Screening of crystals that contain silicon for minimum direct gap

Which of 12 crystals that contain silicon has a minimum direct gap of 4.60 eV, to within 0.20 eV? To answer this, the minimum direct gap is calculated for individual candidates in turn, using RPBE in ABINIT. All crystal structures had been relaxed with PBEsol before the present calculations were made. The mean atomic mass of each candidate is already known and is listed below.

```
candidate         structure  mean atomic mass (u)
SnSiO4                   P2                    35
SiSnC2                 P3m1                    43
YScSi2O7                 C2                    27
Si3N4                P6_3/m                    20
Si7Sn                  Pmm2                    39
MgSiP2                I-42d                    29
ZrSi3O8                  C2                    25
GeSiO3     cubic perovskite                    30
Si3Sn                   R3m                    51
SiC             zinc blende                    20
Si3SnO8                  C2                    28
Si5Sn                  Imm2                    43
```

The selection relies on a trend seen in earlier results for crystals that contain silicon: those with a higher mean atomic mass mostly have a smaller minimum direct gap. The search begins with Si3Sn. Its minimum direct gap is calculated as 0.38 eV. To raise the result, the next crystal has a lower mean atomic mass: MgSiP2, at 29 u. Its calculation gives 1.36 eV. The result lies below the target, so Si3N4 is taken next because of its lower mean atomic mass of 20 u. It gives 4.61 eV. This is the crystal that was sought, and the search ends.